The aim is to find the strain along [100] under uniaxial stress at which TaGe2 (I4/mmm) has a density of 11.268 g/cm³ to within 0.007 g/cm³. Each run is a PBEsol calculation in VASP 6.6.1. Runs are restricted to 0, +1, +2 and +3 %, with no intermediate settings possible.

At 0 %, the first calculation yields 11.366 g/cm³. The value so far is too high. Since stretching a crystal usually lowers its density, the next run uses +1 %, which gives 11.315 g/cm³. By a linear estimate, the target lies at about +1.9 %. The next run uses +2 %, the nearest available, and gives 11.264 g/cm³. With the result this close to 11.268 g/cm³, within the tolerance, no further runs are needed. The search took three runs.